This search asks which of 9 crystals of space group Cm reaches a formation energy of -0.312 eV/atom, with a tolerance of 0.050 eV/atom. The calculations use r2SCAN in VASP and treat the candidates one by one.

The volume per atom of each candidate is already known from earlier calculations, and the table below lists it.

| candidate | volume per atom (Å³) |
|---|---|
| GaIn2SbAs2 | 28.55 |
| Ti4Pb2ClO9F | 13.65 |
| HfW3Si5 | 14.82 |
| GaIn5Sb3As3 | 30.74 |
| GeSn7 | 33.66 |
| Cd3TeSeS | 29.65 |
| Y2ScGaN4 | 12.84 |
| Ga6Sb5As | 27.83 |
| Zn3Cd2SeS4 | 22.36 |

We can let earlier results guide the search. Among crystals of space group Cm, those with a larger volume per atom have mostly also shown a higher formation energy. We begin with Y2ScGaN4, whose formation energy comes out as -1.507 eV/atom. The result is too low. Following our rule, we turn to Zn3Cd2SeS4, which has a larger volume per atom of 22.36 Å³, and obtain -0.873 eV/atom. A linear estimate from the last two results gives a volume per atom of about 30.78 Å³. The closest remaining candidate is GaIn5Sb3As3, at 30.74 Å³. The result is -0.294 eV/atom. That is close enough to -0.312 eV/atom, which makes this crystal the one we wanted. We needed three runs to find it.